The question was at which biaxial strain in the (010) plane the minimum direct gap of SiCO4 (P2_1) would be 6.548 eV, with a tolerance of 0.010 eV. It was answered by runs with PBEsol in ABINIT. At no setting other than 0, +0.8, +1.6 and +2.4 % was a run possible.

The search began at 0 %, where the calculation gave 6.576 eV. The value from the first run was too high, and that run had already used a setting at the limit of the range. This left settings on one side only. The run with +1.6 % gave 6.447 eV.

The runs at 0 % and +1.6 % enclosed the target. A run at +0.8 %, lying between them, gave 6.512 eV. The search ended without a matching setting. Between 0 % and +0.8 %, which were adjacent, the results bracketed 6.548 eV without either lying within the tolerance. The nearest value, 6.576 eV, belonged to 0 %. A straight line through both results crossed 6.548 eV near +0.35 %.